### Searching crystals of space group Cmcm for a given formation energy

Calculations with MACE-MPA-0+D3(BJ) in MACE 0.3.16, done one candidate at a time, were used to find which of 9 crystals of space group Cmcm has a formation energy of -1.0109 eV/atom, within 0.0700 eV/atom.

Known volumes per atom from earlier calculations, per candidate:

| candidate | volume per atom (Å³) |
|---|---|
| NbAgSe2O7 | 14.3 |
| CaAgPO4 | 13.0 |
| CsCuO | 25.0 |
| HfPbO3 | 14.0 |
| PbGeO3 | 12.5 |
| ZrTe5 | 32.8 |
| SnPbO3 | 14.3 |
| SrLi2Nb2O7 | 12.0 |
| Y3NbO7 | 13.2 |

Among crystals of space group Cmcm, a larger volume per atom has mostly gone with a higher formation energy in earlier results, so the search uses that.

The calculated formation energy of PbGeO3, the first candidate, is -1.5420 eV/atom. That is below target. Next is SnPbO3, with a larger volume per atom of 14.3 Å³. Result: -1.6388 eV/atom. Contrary to the rule of thumb, SnPbO3 lands further from the target, so more than volume per atom matters. Since the value is too low, a larger volume per atom is needed. CsCuO, with 25.0 Å³, gives -1.0272 eV/atom. This crystal meets the target within the tolerance. Total: three runs.